# Biaxial strain in the (10-10) plane as a control on the minimum direct gap of BN (wurtzite)

Using PBEsol in FLEUR MaX-R8.1, we searched for the biaxial strain in the (10-10) plane giving a minimum direct gap of 7.977 eV for BN (wurtzite), to within 0.010 eV. Only the settings -0.8, 0, +0.8 and +1.6 % were accessible to the calculations.

The search began at 0 %, with a result of 8.201 eV. As the value was too high and the direction unclear, we made a second run at +1.6 %. The result was 7.975 eV. This met the target of 7.977 eV within the tolerance after two runs in total. An interpolation between the runs placed exactly 7.977 eV at about +1.586 %.